Search for the biaxial strain in the (0001) plane that brings the volume per atom of Fe2Si (P-3m1) to 10.17 Å³, within 0.01 Å³. The values are calculated with LDA in VASP. Only the following settings are available: -0.5, 0, +0.5 and +1 %.

At +0.5 %, the first run gives 10.24 Å³. Because stretching a crystal usually gives it more volume and the current value is too high, the next setting to try is 0 %. This yields 10.17 Å³. The target was 10.17 Å³. This result is within the tolerance, so the search ends.